Among 9 crystals of three elements, one with a density of 4.581 g/cm³, within 0.200 g/cm³, is sought. Candidates are calculated one at a time with MACE-MPA-0 in MACE.

The mean atomic mass of each candidate is already known:

\begin{tabular}{lrr}
\hline
candidate & structure & mean atomic mass (u) \\
\hline
K2ReI6 & Fm-3m & 114.0 \\
Ta3NbC4 & C2/m & 85.5 \\
Mg4ZnO5 & Immm & 24.3 \\
GaCuS2 & I-42d & 49.3 \\
Al2CuRh2 & P3m1 & 64.7 \\
Mg2CdSb2 & P-3m1 & 80.9 \\
MgZn3O4 & P3m1 & 35.6 \\
Co2NiRu & P4/mmm & 69.4 \\
HgGeO3 & R-3c & 64.2 \\
\hline
\end{tabular}

The choice is guided by earlier results for crystals of three elements: where the mean atomic mass is higher, the density is mostly higher as well.

The search starts with Mg2CdSb2, whose density comes out as 4.812 g/cm³. Since the value is too high, the search moves to a lower mean atomic mass: Co2NiRu (69.4 u), giving 9.794 g/cm³. The result for Co2NiRu moved away from the target, against the rule of thumb, so mean atomic mass is not all that counts. The search goes on. To bring the value down, Mg4ZnO5 with a lower mean atomic mass (24.3 u) is calculated next: 4.132 g/cm³. A straight line through the last two points calls for a mean atomic mass of about 27.9 u. MgZn3O4, whose mean atomic mass is 35.6 u, comes nearest and gives 4.781 g/cm³. With the result inside the tolerance of the target, this crystal is the one sought. The search took four runs.